Runs with LDA in FLEUR search for the pressure that brings the band gap of BaCl2 (fluorite) to 5.366 eV, within 0.004 eV. All crystals were relaxed with PBEsol first. Runs are possible only at 0, 2, 4 and 6 GPa.

At 0 GPa, the first result is 5.273 eV. Already at an end of the range, the first run gave a value that is too low. That leaves settings on one side only. Next is 4 GPa, which gives 5.374 eV. Between 0 GPa and 4 GPa the value crosses the target. A run at 2 GPa, which lies between, gives 5.364 eV. Here the search ends, since the result is within the tolerance.

Listed here in chronological order are all the runs just described.

\begin{tabular}{lr}
\hline
pressure (GPa) & band gap (eV) \\
\hline
0 & 5.273 \\
4 & 5.374 \\
2 & 5.364 \\
\hline
\end{tabular}